The mean nearest-neighbour distance of Ti5C2N3 (C2/m) should come to 2.04 Å, within 0.01 Å. Calculations in UPET with PET-MAD-S 1.6 show at which thickness of a film with (100) faces this happens. Runs are possible only at 4.4, 8.7, 13.1 and 17.5 Å.

The first try uses 4.4 Å and yields 1.95 Å. The first run uses the setting at one end of the range and gives a value that is too low. Only settings on one side remain, so 8.7 Å comes next. It gives 2.01 Å. The result moves closer but still misses the target. A run further on, at 13.1 Å, gives 2.04 Å. This lies within the tolerance, so the search ends after three runs.